Question: at which biaxial strain in the (001) plane does the density of ZnAl2O4 (spinel) come to 4.737 g/cm³, within 0.005 g/cm³? I answer it with PET-OMAD-S+D3(BJ) calculations in UPET. The available settings are -2.4, -1.6, -0.8 and 0 %, and nothing in between.

I begin with 0 % and get 4.665 g/cm³. Current result: too low. Because stretching a crystal usually lowers its density, the next setting is -0.8 %. It gives 4.700 g/cm³. The last two points, joined by a straight line, put the target near -1.65 %. Closest available: -1.6 %. It gives 4.734 g/cm³. That meets the target of 4.737 g/cm³, and I end the search.